# Finding the biaxial strain in the (001) plane at which Te5Se7 (P1) reaches a target strain normal to the plane

The question is at which biaxial strain in the (001) plane the strain normal to the plane of Te5Se7 (P1) reaches 2.2 %, within 0.3 %. This can be answered with calculations using PBEsol in VASP 6.6.1. Only the following settings can be run: -2, -1, +1 and +2 %.

The first calculation is at −1 % and yields 1.6 %.

So far the result is too low, and because a crystal that is stretched in a plane usually gets thinner across it, the search moves to −2 %. That run gives 3.2 %. No setting hits the target. The target of 2.2 % lies between the results for −2 % and −1 %, which are neighbouring settings, but neither result is within tolerance. The closest is −1 %, with 1.6 %. A straight line between the two results reaches the target at about −1.4 %.